The target is a minimum direct gap of 2.09 eV, within 0.10 eV. The candidates are 11 crystals of space group Cm that contain nitrogen. Each is calculated in turn with PBEsol in SIESTA 5.4.2. The mean atomic mass is known for all candidates. The table gives it.

| candidate | mean atomic mass (u) |
|---|---|
| Sc4Ga3N7 | 34.8 |
| Sc2AlN3 | 26.5 |
| ScGa2In3N6 | 51.1 |
| ScAl7N8 | 21.6 |
| Sc4In3N7 | 44.5 |
| SiGe3Sn2N8 | 42.5 |
| MgZrAl4N6 | 25.6 |
| ScAl2In3N6 | 44.0 |
| ScIn3B2N6 | 41.3 |
| Ga2AsN | 57.1 |
| Al2AsN | 35.7 |

Earlier results for crystals of space group Cm that contain nitrogen show a pattern. Those with a higher mean atomic mass mostly have a smaller minimum direct gap. This guides the choice.

The first calculation is for Ga2AsN. It yields 0.34 eV.

The result lies below the target. So we move to a lower mean atomic mass. ScIn3B2N6, with 41.3 u, gives 0.55 eV.

The value falls short of the target. We pick a lower mean atomic mass. Sc2AlN3 has 26.5 u and yields 2.16 eV.

The result meets 2.09 eV. So this crystal is the answer.